Finding the strain along [001] under uniaxial stress at which Cs2SnPbBr6 (Fm-3m) reaches a target mean nearest-neighbour distance

Calculations with MACE-MPA-0+D3(BJ) in MACE are used to determine the strain along [001] under uniaxial stress at which the mean nearest-neighbour distance of Cs2SnPbBr6 (Fm-3m) equals 3.1639 Å, within a tolerance of 0.0020 Å. The setup permits calculations at -0.8, 0, +0.8 and +1.6 %, and no other values can be chosen.

Starting at -0.8 %, the value comes out as 3.1589 Å.

It is known that stretching a crystal usually moves its atoms apart. With the present value too low, the search therefore continues with 0 %, and the result is 3.1700 Å.

The results for the neighbouring settings -0.8 % and 0 % enclose the target of 3.1639 Å, but both miss the tolerance. Of the two, -0.8 % is closer, at 3.1589 Å. A linear fit between them suggests that the target would be met at about -0.44 %.